Target volume per atom for Mg2Si (antifluorite): search over share of Mg replaced by Zn

We search for the share of Mg replaced by Zn that brings the volume per atom of Mg2Si (antifluorite) to 17.2 Å³, allowing 0.2 Å³, using HSE06 in the unnamed code. Only the settings 0, 25, 50, 87.5 and 100 % can be computed, and the search is restricted to them.

A first run at 0 % yields 21.2 Å³. Run one was made at the edge of the available settings. Its value was too high, which leaves settings on one side only. Setting 25 % comes next and gives 20.2 Å³. A straight line through the last two runs reaches the target at about 100 %. The nearest available setting is 100 %, which gives 17.2 Å³. This is within the tolerance, so the search stops here.

Every run described above appears in the following table, in order of execution.

| share replaced (%) | volume per atom (Å³) |
|---|---|
| 0 | 21.2 |
| 25 | 20.2 |
| 100 | 17.2 |